This part of the data set records a search for the biaxial strain in the (001) plane that brings the density of Mg3TeC (Pm-3m) to 3.83 g/cm³, to within 0.01 g/cm³, using calculations with r2SCAN in VASP. Runs can be carried out at -2.4, -1.2, 0, +1.2 and +2.4 % and at no other settings.

Starting at 0 %, the value obtained is 3.96 g/cm³. The value so far was too high, and since stretching a crystal usually lowers its density, the search moved to +2.4 %, which gave 3.83 g/cm³. The result falls within the tolerance around the target 3.83 g/cm³, which ended the search after two runs.